**TiSiO4 (Pmn2_1): finding the thickness of a film with (100) faces that gives the wanted electron affinity**

At which thickness of a film with (100) faces does the electron affinity of TiSiO4 (Pmn2_1) reach 4.490 eV, within 0.050 eV? I answered this with PBE calculations in Quantum ESPRESSO. I have 4.2, 5.7, 7.1 and 8.5 Å to choose from when setting up runs, and nothing in between.

First run: 8.5 Å, result 4.021 eV. The next run uses 7.1 Å and gives 4.351 eV. I chose it because the first run, made at the extreme setting, gave a result that was too low, so only settings on one side were left. That step went the right way but not far enough, so I went further, to 5.7 Å. It gives 4.478 eV. That is close enough to 4.490 eV, so I ended the search here.